At which pressure does the bulk modulus of Pb (fcc) reach 61.9 GPa, within 2.0 GPa? We answer this with PBEsol calculations in Quantum ESPRESSO. The choice of settings is limited to 0, 1, 2 and 4 GPa.

A first run at 0 GPa returns 47.4 GPa. The first result, taken at an end of the range, was too low. This leaves only one direction open. Running with 1 GPa gives 52.2 GPa. The step helped but was too small. At 2 GPa the result is 56.8 GPa. Fitting a straight line to the last two results puts the target near 3.1 GPa. The run at 4 GPa, the nearest setting, gives 65.7 GPa. Both neighbouring settings, 2 GPa and 4 GPa, miss the tolerance, although the target of 61.9 GPa lies between their results. The search therefore reports 4 GPa as the closest, with 65.7 GPa. Interpolating linearly between the two results gives an estimate of about 3.1 GPa.

The table below lists all runs described above, in the order in which they were made.

| pressure (GPa) | bulk modulus (GPa) |
|---|---|
| 0 | 47.4 |
| 1 | 52.2 |
| 2 | 56.8 |
| 4 | 65.7 |